This search covers 12 films with (100) faces. We seek a minimum direct gap of 0.508 eV within 0.070 eV. Each candidate is calculated in turn with PBEsol in the unnamed plane-wave code. The mean nearest-neighbour distance of the candidates, from earlier calculations, is listed below.

| candidate | crystal structure | film | mean nearest-neighbour distance (Å) |
|---|---|---|---|
| Al3Ga2Sb5(100) | C2 | 14.5 Å | 2.666 |
| SrS3(100) | Aea2 | 6.7 Å | 2.287 |
| CsAg3S2(100) | C2/m | 14.6 Å | 2.609 |
| Al2CuAsSe2(100) | I-4m2 | 3.9 Å | 2.375 |
| YAl4N5(100) | C2/m | 13.0 Å | 1.969 |
| MgZn4O5(100) | I-4 | 10.8 Å | 1.933 |
| Zn5Se2S3(100) | C2 | 4.3 Å | 2.238 |
| Sr2SO3(100) | – | 10 Å, S at the surface | 1.904 |
| CuBiS2(100) | Pnma | 9.2 Å | 2.356 |
| Ga3As2P(100) | Imm2 | 5.9 Å | 2.379 |
| Cu2GeS3(100) | Imm2 | 3.7 Å | 2.181 |
| KLaTiO4(100) | P4/nmm | 7.6 Å | 2.085 |

Among films with (100) faces, those with a larger mean nearest-neighbour distance mostly have a smaller minimum direct gap, according to earlier results. The search uses this trend.

First, Al2CuAsSe2(100): the minimum direct gap is 0.899 eV.

Since the value is too high, we try CsAg3S2(100). Its mean nearest-neighbour distance of 2.609 Å is larger. The result is 0.460 eV.

It meets the target within the tolerance. The search ends after two runs.